Searching crystals of space group Cm for a given mean nearest-neighbour distance

The search covers 14 crystals of space group Cm and seeks a mean nearest-neighbour distance of 2.688 Å, within 0.030 Å. Each step is one MACE-MPA-0 calculation in MACE.

Each candidate's mean atomic mass, known in advance, is given below.

| candidate | mean atomic mass (u) |
|---|---|
| KNaPt4Se3S3 | 98 |
| TaNb2AsP2 | 84 |
| Sc3AlB2N6 | 22 |
| ZrTiCu2 | 67 |
| Sc2HfGeO7 | 41 |
| TaNbSe5 | 96 |
| Mg5HgTe3Se2S | 75 |
| MgTi2ZnO6 | 28 |
| Zn2PbTe2Se | 112 |
| ZnNiSeS | 59 |
| AlFe3Co | 51 |
| Mg2GeSe2O2 | 44 |
| GaInAsP | 73 |
| GaB5As6 | 48 |

Since earlier results for crystals of space group Cm mostly pair a higher mean atomic mass with a larger mean nearest-neighbour distance, the search is guided by the mean atomic mass.

The first candidate is TaNb2AsP2. Its mean nearest-neighbour distance comes out as 2.529 Å. Too low, so next a crystal with a higher mean atomic mass: KNaPt4Se3S3, at 98 u. It gives 2.518 Å. KNaPt4Se3S3 moved the result away from the target, against the rule of thumb. So mean atomic mass is not all that counts. The search continues. Since the value is too low, the next candidate has a higher mean atomic mass: Zn2PbTe2Se, with 112 u. Result: 2.671 Å. This crystal meets the target 2.688 Å, and the search ends.